Task: pick out, from 10 crystals of three elements, one with a longitudinal speed of sound of 4.57 km/s (within 0.10 km/s). The longitudinal speed of sound comes from PBE runs in VASP, one crystal per run. Below is the mean nearest-neighbour distance for each candidate. These values come from earlier calculations.

| candidate | structure | mean nearest-neighbour distance (Å) |
|---|---|---|
| ZrSnTe | P4/nmm | 3.02 |
| YSc2F9 | P-3m1 | 2.05 |
| Al2BAs3 | P3m1 | 2.29 |
| Cd2SeS | R-3m | 2.79 |
| Ga2InP3 | Imm2 | 2.41 |
| Li2InPb | Heusler | 3.02 |
| Ta2NbSi6 | C222 | 2.58 |
| Zn3HgSe4 | P3m1 | 2.51 |
| RuMoSi | half-Heusler | 2.51 |
| Cd2SnSe3 | P-3m1 | 2.91 |

Among crystals of three elements, a larger mean nearest-neighbour distance mostly goes with a lower longitudinal speed of sound. We use this to choose the next candidate.

Start with Al2BAs3. The calculated longitudinal speed of sound is 5.94 km/s.

This is above the target. Next comes Ta2NbSi6, whose mean nearest-neighbour distance is larger: 2.58 Å. It gives 6.88 km/s.

Ta2NbSi6 does not follow the rule of thumb. Its result is further from the target. Other things besides the mean nearest-neighbour distance matter, so we press on. A larger mean nearest-neighbour distance should bring the value down. So we try ZrSnTe, at 3.02 Å. The result is 4.52 km/s.

This is the crystal we were looking for.